Calculations with PBE in the unnamed plane-wave code determine the pressure that brings the lattice parameter a of VCrSe4 (Imma) to 6.75 Å within 0.01 Å. Runs are possible only at 0, 0.5, 1 and 2 GPa.

At 0 GPa the value is 6.88 Å. The value so far is too high. Since pressure usually shortens the lattice parameters, the next setting is 1 GPa, which gives 6.83 Å. Correct direction but too small a step. Run at 2 GPa gives 6.75 Å. The search is complete after three runs, as this result lies within tolerance.